Adjustment of the volume per atom of W2MoS9 (Cmmm) through the pressure

For W2MoS9 (Cmmm), the pressure is sought at which a volume per atom of 26.871 Å³ is obtained, with a tolerance of 0.070 Å³. All runs were carried out with PBEsol in the unnamed plane-wave code. Runs can be carried out at 0, 1, 2, 3 and 4 GPa and at no other settings.

A first run at 0 GPa gives 27.269 Å³. Because pressure lowers the volume per atom, and the current value is too high, the search was moved to 2 GPa. There, 26.573 Å³ was obtained. A straight line through the last two results reaches the target at about 1.1 GPa. The nearest available setting, 1 GPa, gives 26.913 Å³. Since the deviation from 26.871 Å³ is within the tolerance, this setting was accepted and the search was terminated after three runs.